### Screening crystals that contain lanthanum for a target bulk modulus

Target: a bulk modulus of 46.8 GPa, within 4.0 GPa, among 13 crystals that contain lanthanum. Candidates are computed in turn with MACE-MPA-0 in MACE. Earlier calculations give the mean nearest-neighbour distance of each candidate:

| candidate | structure | mean nearest-neighbour distance (Å) |
|---|---|---|
| LaTiSi | I4_1md | 2.786 |
| BaSrLaRuO6 | R3 | 2.161 |
| LaSc2AlO6 | R32 | 1.969 |
| KLaZr2O6 | Fm-3m | 2.259 |
| BaLaBi | I4/mmm | 3.544 |
| LiLa5Si4 | Amm2 | 2.778 |
| La2InBiO6 | P-6m2 | 2.267 |
| LaMn2Ge2C | P4/mmm | 2.311 |
| CaLaMg4 | F-43m | 3.288 |
| La2Te2BrCl | P2_1/c | 3.143 |
| LaRhSb | P-62m | 2.939 |
| La2GaCu | P4/mmm | 3.193 |
| La3Rh3SnSb2 | Amm2 | 2.925 |

Since a larger mean nearest-neighbour distance has mostly meant a lower bulk modulus for crystals that contain lanthanum in earlier results, the next candidate is picked by its mean nearest-neighbour distance. First up is LaTiSi, at 72.3 GPa. To come down, the next choice is La2Te2BrCl, whose mean nearest-neighbour distance of 3.143 Å is larger. It gives 55.7 GPa. A straight line through the two latest results reaches the target at a mean nearest-neighbour distance of about 3.334 Å. Next is CaLaMg4, the closest left at 3.288 Å, giving 31.0 GPa. Linear estimate: a mean nearest-neighbour distance of about 3.195 Å. Nearest remaining candidate La2GaCu (3.193 Å), result 48.2 GPa. With this result the search has found its crystal, after four runs.